This search concerns GaCuO2 (P6_3/mmc): which biaxial strain in the (0001) plane gives a minimum direct gap of 1.55 eV, within 0.01 eV? Each run is a PBEsol calculation in the unnamed plane-wave code. We can only run the calculations at 0, +1, +2 and +3 %.

First setting: 0 %. Result: 1.66 eV.

The value from the first run, made at the extreme setting, is too high. With only one direction left, we take +2 % next. The result is 1.55 eV. This is within the tolerance, so the search ends here.